We seek, among 12 crystals that contain mercury, one whose elastic constant C33 is 134.07 GPa within 3.00 GPa, calculating the elastic constant C33 of one candidate at a time with PET-MAD-S 1.6 in UPET. Values of mean nearest-neighbour distance from earlier calculations are as follows.

| candidate | mean nearest-neighbour distance (Å) |
|---|---|
| Ag2HgGeS4 (I-4) | 2.360 |
| ZnHgTeSe (P3m1) | 2.562 |
| ZnHgS2 (P6_3mc) | 2.392 |
| Ba4CdHgSn2 (R-3m) | 3.642 |
| Zn3HgTe2Se2 (P3m1) | 2.556 |
| Hg5Te4S (I4/mmm) | 2.866 |
| Mg2Cd2HgSe5 (P3m1) | 2.618 |
| Mg2HgTe2S (P3m1) | 2.673 |
| Zn2Cd2HgS5 (R3m) | 2.431 |
| HgSnPN (P3m1) | 2.227 |
| ZnCdHgSe3 (P3m1) | 2.560 |
| ZnHg2N2 (I4/mmm) | 2.082 |

The choice is guided by earlier results for crystals that contain mercury, in which those with a larger mean nearest-neighbour distance mostly have a lower elastic constant C33.

Run 1, Mg2HgTe2S: 74.09 GPa.

Too low, so a crystal with a smaller mean nearest-neighbour distance is next: ZnHg2N2, with mean nearest-neighbour distance 2.082 Å. It gives 132.53 GPa.

The result matches the target 134.07 GPa, so this is the crystal looked for. The search stops after two runs.